At what biaxial strain in the (0001) plane does ZrHfTiN3 (P3m1) get a density of 8.887 g/cm³, within 0.020 g/cm³? Calculations with r2SCAN in VASP 6.6.1 answer that. Keep in mind that calculations could only be done for -1.6, -0.8, 0, +0.8 and +1.6 %.

First try: 0 %, which gives 8.983 g/cm³.
The value so far is too high. Since stretching a crystal usually lowers its density, the next setting to try is +1.6 %, which gave 8.807 g/cm³.
Linearly, the last two runs point to about +0.87 %. I used +0.8 %, the nearest setting, and got 8.893 g/cm³.
That is within tolerance of the target, so the search stops here.